Among 10 crystals that contain phosphorus, which one reaches a longitudinal speed of sound of 6.58 km/s, to within 0.09 km/s? Candidates are calculated one by one with PET-OMat-S in UPET.

Below, the candidates are listed with their mean nearest-neighbour distance, taken from earlier calculations.

```
candidate       structure  mean nearest-neighbour distance (Å)
Al3Ga3As4P2            Cm                               2.4272
CaHfPN                R3m                               2.4496
Al2Ga4P3N3             Pm                               2.0691
Ga3In4AsP6            R3m                               2.4796
Al6Sb3As2P           Pmm2                               2.5185
Al5GaAsPN4             P3                               1.9941
AlGa3SbAsP2            Pm                               2.4331
CsV2P2             I4/mmm                               2.6466
KNa2P             Heusler                               3.1477
Ir2P         antifluorite                               2.4207
```

Among crystals that contain phosphorus, the mean nearest-neighbour distance and the longitudinal speed of sound have mostly moved in opposite directions in earlier results: where the mean nearest-neighbour distance is larger, the longitudinal speed of sound is usually lower. The search uses this as a guide.

The calculation for Al5GaAsPN4, the first candidate, gives 7.82 km/s. Too high, so I pick Ir2P, whose mean nearest-neighbour distance is larger at 2.4207 Å. Its result is 4.88 km/s. A straight line through the last two results puts the target at a mean nearest-neighbour distance of about 2.1740 Å. Of those left, Al2Ga4P3N3 comes nearest (2.0691 Å). It gives 6.61 km/s. So this is the crystal that fits the target of 6.58 km/s. The search ends after three runs.